Target: a longitudinal speed of sound of 3.5 km/s within 0.1 km/s, among 11 crystals of space group P3m1. Each candidate was calculated individually with SevenNet-l3i5 using SevenNet.

The candidates and their mean nearest-neighbour distances, as obtained in earlier calculations, are as follows.

| candidate | mean nearest-neighbour distance (Å) |
|---|---|
| Zn2CdHgS4 | 2.437 |
| Mg4Hg2TeSe5 | 2.652 |
| TiMoC | 2.103 |
| GaCuO2 | 1.908 |
| Si5Ge6Sn | 2.446 |
| Nb5MoC3N3 | 2.205 |
| Y2GaN3 | 2.127 |
| Cd2SeS | 2.604 |
| HfNbCrN3 | 2.131 |
| MgCd2Hg3Se6 | 2.680 |
| Al5Ni2Cu2Pt | 2.432 |

Within crystals of space group P3m1, earlier results link a larger mean nearest-neighbour distance to a lower longitudinal speed of sound in most cases. The candidates were chosen on this basis. The first candidate is Zn2CdHgS4, with a longitudinal speed of sound of 4.1 km/s. Too high. Moving to a larger mean nearest-neighbour distance, the next candidate is Cd2SeS (2.604 Å), which yields 3.7 km/s. Since the value exceeds the target, Mg4Hg2TeSe5 was taken next because of its larger mean nearest-neighbour distance of 2.652 Å. The result is 3.5 km/s. With this result within the tolerance, the search is complete. It required three runs.